The question was which of 8 films with (10-10) faces that contain tin had a density of states near the Fermi level of 0.32 states/eV per atom, within 0.01 states/eV per atom. We calculated the density of states near the Fermi level one candidate at a time, with PBE in GPAW 26.7.0.

Here is the mean nearest-neighbour distance for each candidate, as known from earlier calculations.

```
candidate          crystal structure                    film  mean nearest-neighbour distance (Å)
Li2Au2SnSb(10-10)                  –  8 Å, Sb at the surface                                 2.77
Cu3Sn(10-10)                P6_3/mmc                   9.7 Å                                 2.59
GaSn(10-10)                NiAs type                  11.5 Å                                 2.80
LiAuSn(10-10)               P6_3/mmc                   8.2 Å                                 2.83
Li2MgAu2Sn(10-10)                  –  8 Å, Mg at the surface                                 2.79
CoSn(10-10)                   P6/mmm                   6.1 Å                                 2.54
Cu3AuSn4(10-10)                P-3m1                   7.4 Å                                 2.62
Li2ZnAu2Sn(10-10)                  –  8 Å, Zn at the surface                                 2.76
```

The choice was guided by earlier results for films with (10-10) faces that contain tin, where those with a larger mean nearest-neighbour distance mostly had a lower density of states near the Fermi level.

The search began with GaSn(10-10), at 0.43 states/eV per atom. The value was too high. Next came LiAuSn(10-10), a crystal with a larger mean nearest-neighbour distance (2.83 Å), and it gave 0.31 states/eV per atom. That result met the target, and we were done after two runs.